**Target minimum direct gap in crystals with the cubic perovskite structure**

Target: a minimum direct gap of 3.9 eV, within 0.1 eV. Candidates: 9 crystals with the cubic perovskite structure. Method: HSE06 in VASP, one candidate at a time. The structures used here come from an earlier relaxation with r2SCAN. The table lists the mean atomic mass of each candidate. These values are already known.

```
candidate  mean atomic mass (u)
CsCdCl3                      70
CsCdBr3                      97
TlPbI3                      158
CaTiO3                       27
SrSnO3                       51
CsCdF3                       60
CaZrO3                       36
CsCdI3                      125
BaCuF3                       52
```

In earlier results for crystals with the cubic perovskite structure, the mean atomic mass and the minimum direct gap mostly move in opposite directions. A higher mean atomic mass points to a smaller minimum direct gap. This guides the search.

First candidate: BaCuF3. Result: 3.1 eV.

This falls short. The next candidate, CaZrO3, has a lower mean atomic mass of 36 u. Its result is 5.3 eV.

A straight line through the last two results puts the target at a mean atomic mass of about 46 u. Among those left, SrSnO3 comes nearest (51 u). It gives 3.9 eV.

The search is complete. This is the crystal it was looking for.